Share of Mg replaced by Zn as a control on the lattice parameter c of Mg2TeS (P3m1)

We sought the share of Mg replaced by Zn at which the lattice parameter c of Mg2TeS (P3m1) reached 6.877 Å to within 0.010 Å, using r2SCAN calculations in the unnamed code. Runs were possible only at 0, 33.3, 66.7, 83.3 and 100 %.

We started at 66.7 %, which gave 6.781 Å. As the value was too low and the direction unclear, we made a second run at 83.3 %. The result was 6.765 Å. Since the step had gone in the wrong direction, we tried 0 % on the other side and obtained 6.982 Å. A straight line through the last two runs reached the target at about 40 %. The nearest available setting was 33.3 %, which gave 6.878 Å. It was within the tolerance, so the search stopped there.

The runs are listed below in the order in which they were done.

| share replaced (%) | c (Å) |
|---|---|
| 66.7 | 6.781 |
| 83.3 | 6.765 |
| 0 | 6.982 |
| 33.3 | 6.878 |